Biaxial strain in the (110) plane needed for Ti (fcc) to reach a target density of states near the Fermi level

For Ti (fcc), the biaxial strain in the (110) plane was sought at which the density of states near the Fermi level equalled 1.66 states/eV per atom to within 0.01 states/eV per atom. All runs used PBE in VASP 6.6.1. The available runs covered -3, -1.5, 0, +1.5 and +3 %, and nothing in between or beyond.

At +3 %, the initial run yielded 1.80 states/eV per atom.

The initial setting was at one end of the range, and the result was too high. All remaining candidates lay on one side of it. The next run used +1.5 % and gave 1.75 states/eV per atom.

A straight-line estimate through the last two results gave roughly −1.2 %. Rounded to the nearest available setting, −1.5 %, this yielded 1.69 states/eV per atom.

A straight line through the last two runs reached the target at about −3.0 %. The nearest available setting was −3 %, which gave 1.66 states/eV per atom.

The result met the target of 1.66 states/eV per atom within the tolerance, so no further runs were made.

The runs described above are listed below in the order in which they were carried out.

```json
[
  {"strain (%)": 3, "DOS within 0.2 eV of the Fermi level (states/eV per atom)": 1.80},
  {"strain (%)": 1.5, "DOS within 0.2 eV of the Fermi level (states/eV per atom)": 1.75},
  {"strain (%)": -1.5, "DOS within 0.2 eV of the Fermi level (states/eV per atom)": 1.69},
  {"strain (%)": -3, "DOS within 0.2 eV of the Fermi level (states/eV per atom)": 1.66}
]
```